Here we search 12 crystals that contain zinc for one whose band gap comes to 1.008 eV within 0.100 eV. Calculations with PBE+D3 in GPAW are run for one candidate at a time. The table below lists the mean nearest-neighbour distance for each candidate, taken from earlier calculations.

```
candidate,structure,mean nearest-neighbour distance (Å)
ZnHgS2,P-4m2,2.3964
MgZnAsI,P3m1,2.5276
ZnO,zinc blende,1.9925
Zn2HgTe2Se,P3m1,2.5863
Li2ZnSi2O6,P2,1.7261
ZnCdSeS,Pmm2,2.4292
Mg3ZnSe4,P4/mmm,2.6864
MgZnPI,P3m1,2.4541
ZnS,zinc blende,2.3290
Zn2TeSe,P-4m2,2.5160
ZnHgTeSe,Pmm2,2.5765
Li2ZnGe2O6,P2,1.8188
```

Earlier results for crystals that contain zinc show that those with a larger mean nearest-neighbour distance mostly have a smaller band gap. We used this to guide our choice of candidates. The calculation for ZnS, the first candidate, gives 2.167 eV. That lies above the target, so we move to Zn2HgTe2Se, which has a larger mean nearest-neighbour distance of 2.5863 Å. The calculation gives 0.000 eV. A linear estimate from the last two results points to a mean nearest-neighbour distance of roughly 2.4666 Å. Among the crystals not yet calculated, MgZnPI is nearest at 2.4541 Å, and we obtain 0.823 eV. If the result changes linearly with the mean nearest-neighbour distance through the last two points, the target lies at about 2.4244 Å. We therefore take ZnCdSeS, whose mean nearest-neighbour distance of 2.4292 Å is the closest left, and get 0.998 eV. With this result the crystal meets the requirement, and the search stops.